This brief records a search for the biaxial strain in the (001) plane that brings the Fermi velocity of LuAu (CsCl type) to 7.16 ×10⁵ m/s, to within 0.02 ×10⁵ m/s, using PBEsol as implemented in FLEUR. The crystal structures had been relaxed beforehand with r2SCAN. Only the settings 0, +1, +2 and +3 % are accessible to the calculations.

The first run, at 0 %, gives 7.20 ×10⁵ m/s. An extreme setting was used for the first run, and the resulting value exceeded the target. The remaining settings all lie on one side of it. Of these, +2 % came next and gave 7.00 ×10⁵ m/s. The results at 0 % and +2 % enclose the target. The next run, at +1 %, gives 7.09 ×10⁵ m/s. The results for the adjacent settings 0 % and +1 % enclose the target of 7.16 ×10⁵ m/s, yet both lie outside the tolerance. The search thus ends without a match. The better of the two is 0 %, at 7.20 ×10⁵ m/s. Linear interpolation between the results indicates a crossing at about +0.4 %.